Among 10 films that contain arsenic, one with a work function of 4.976 eV is sought. The tolerance is 0.040 eV. Candidates are calculated one after another with LDA in Quantum ESPRESSO 7.5. The following table gives the mean nearest-neighbour distance of each candidate. The values come from earlier calculations.

| candidate | crystal structure | film | mean nearest-neighbour distance (Å) |
|---|---|---|---|
| Al4InSbAs4(010) | Imm2 | 6.2 Å | 2.480 |
| ZnSiAsP(11-20) | R3m | 5.7 Å | 2.247 |
| SrPtAs(11-20) | P6_3/mmc | 8.4 Å | 2.616 |
| WAs(110) | I4_1md | 3.5 Å | 2.470 |
| YVAs4(100) | Pmn2_1 | 3.5 Å | 2.504 |
| AlB3As2P2(11-20) | R3m | 5.1 Å | 1.991 |
| CrCoAs(100) | P4/nmm | 3.5 Å | 2.255 |
| SbAs(11-20) | R3m | 4.0 Å | 2.673 |
| TaAs(100) | I4_1md | 6.8 Å | 2.535 |
| PdAs2(001) | C2/c | 5.3 Å | 2.406 |

Among films that contain arsenic, a larger mean nearest-neighbour distance mostly goes with a smaller work function. The search uses this to pick candidates. Candidate 1 is YVAs4(100), with a work function of 4.545 eV. This result is too low. A crystal with a smaller mean nearest-neighbour distance is therefore next. This is CrCoAs(100), with a mean nearest-neighbour distance of 2.255 Å. It gives 4.999 eV. The target of 4.976 eV is reached within the tolerance. This crystal is the answer, found after two runs.